**Reaching a chosen density in MnFeCo2Ni4 (Pmm2) by adjusting strain along [100] under uniaxial stress**

Our aim is to tune the strain along [100] under uniaxial stress until the density of MnFeCo2Ni4 (Pmm2) equals 8.516 g/cm³ within 0.005 g/cm³, with every step computed using MEAM in LAMMPS 22 Jul 2025. In answering it, we can draw only on calculations at -2, -1, 0, +1 and +2 %, the settings at which runs are possible.

The first run, at 0 %, gives 8.548 g/cm³. The result up to this point is too high. It is known that stretching a crystal usually lowers its density, so the setting has to be shifted accordingly, and with +1 % the calculation gives 8.525 g/cm³.

Since the value moved toward the target but fell short, we go on to +2 % and obtain 8.501 g/cm³. In the end, no setting qualifies. The target of 8.516 g/cm³ falls between the results for the adjacent settings +1 % and +2 %, and both lie outside the tolerance. The closest result belongs to +1 %, namely 8.525 g/cm³, and linear interpolation between the two indicates that the target would be met at about +1.4 %.